### Protocol: the biaxial strain in the (001) plane needed for a target maximum atomic spin moment of Ba2TaFeO6 (P4/mmm)

At which biaxial strain in the (001) plane does the maximum atomic spin moment of Ba2TaFeO6 (P4/mmm) come to 3.53 μB, within 0.02 μB? I settle this with vdW-DF-cx calculations in SIESTA. The geometries had been relaxed with PBE before I ran these calculations. I can run the calculations only at the following settings: -3, -2, -1 and 0 %.

The first run, at -3 %, gives 3.23 μB. The first run, at the extreme end of the available settings, gave a result that was too low, so only the settings on one side of it remain. I continue with -1 %, which gives 3.45 μB.

A straight line through the last two runs reaches the target at about -0.3 %. The nearest available setting is 0 %, which gives 3.54 μB. With this the target is met, and I close the search after three runs.